**Searching crystals of two elements for a target minimum direct gap**

We seek, among 14 crystals of two elements, a crystal whose minimum direct gap equals 3.45 eV to within 0.10 eV. Each candidate is computed in turn with r2SCAN in GPAW 26.7.0. Crystal structures were relaxed beforehand with PBE+D3(BJ).

The mean atomic mass of each candidate is already known and listed below.

```
candidate  structure  mean atomic mass (u)
WS2              R3m                  82.7
Nb2O5           C2/c                  38.0
GeS2            Fdd2                  45.6
MoS2             R3m                  53.4
As2Se3          C2/m                  77.4
SiS2            Ibam                  30.7
WSe2             R3m                 113.9
Bi2Se3          C2/c                 131.0
Sb2S3           R-3m                  67.9
GeS2        P4_2/nmc                  45.6
GaS            P-6m2                  50.9
HfO2       CdI2 type                  70.2
Nb2O5         P2_1/m                  38.0
MoS2        P6_3/mmc                  53.4
```

Among crystals of two elements, a higher mean atomic mass has mostly gone with a smaller minimum direct gap in earlier results. The choice of candidates follows this trend.

We begin with Bi2Se3, obtaining 1.02 eV. A lower mean atomic mass is needed, and As2Se3 (77.4 u) is calculated next, returning 0.82 eV. The result for As2Se3 moved away from the target, against the rule of thumb, so mean atomic mass is not the only factor. The search continues. Since the value is too low, SiS2 is tried next, having a lower mean atomic mass of 30.7 u. It yields 3.39 eV. Since this agrees with the target of 3.45 eV, the search ends with this crystal.